To find the share of S replaced by Te that gives CdS (wurtzite) a maximum zone-centre vibration frequency of 145 cm⁻¹ (within 7 cm⁻¹), I ran UPET 0.3.1 with PET-OMAD-S at several settings. We can only run it at 0, 25, 50, 75 and 100 %.

First I tried 0 %. The result was 294 cm⁻¹. The value from the first run was too high, and that run already used an extreme setting. So the search can only go one way. 25 % comes next and gives 278 cm⁻¹. The step helped but fell short. So I went further, to 50 %. That gave 256 cm⁻¹.

The value moved the right way but didn't get there. So I pushed on to 75 %, which gave 246 cm⁻¹. Right direction, not far enough. I moved on to 100 %, and got 149 cm⁻¹. This lies within the tolerance of the target. The search took five runs.

Here are all the runs, in the order I made them.

| share replaced (%) | max. vibration at Γ (cm⁻¹) |
|---|---|
| 0 | 294 |
| 25 | 278 |
| 50 | 256 |
| 75 | 246 |
| 100 | 149 |